A target bulk modulus among crystals that contain aluminium

Which of 13 crystals that contain aluminium has a bulk modulus of 143.9 GPa, within 6.0 GPa? We calculate the bulk modulus for one candidate at a time, using PBEsol in the unnamed plane-wave code. Earlier calculations give the formation energy of each candidate. The table below lists these values.

| candidate | structure | formation energy (eV/atom) |
|---|---|---|
| Sc6AlN7 | C2/m | -1.92 |
| AlCu2Mo | F-43m | 0.19 |
| Al2PtRu | P4/mmm | -0.93 |
| MnAl3 | Cu3Au type | -0.13 |
| Al2Ru | Pnma | -0.60 |
| AlGa8Ni6 | R-3 | -0.48 |
| Al5InAs6 | Pmm2 | -0.39 |
| TiTaAlMo | P4mm | -0.28 |
| Sc5AlN6 | P-6m2 | -1.78 |
| AlB2SbP2 | P3m1 | 0.01 |
| Al6GaBAs8 | P3m1 | -0.27 |
| TiAlCu2 | P4/mmm | -0.21 |
| Al3PN2 | P3m1 | -0.87 |

In earlier results for crystals that contain aluminium, crystals with a higher formation energy mostly show a lower bulk modulus. The choice of candidate follows this trend.

First in line is MnAl3. The calculated bulk modulus is 117.1 GPa. Too low. To bring the value up, we move to a lower formation energy. The next candidate is AlGa8Ni6 with -0.48 eV/atom, and it gives 143.4 GPa. We are now within the tolerance, so this is the crystal the search was meant to find.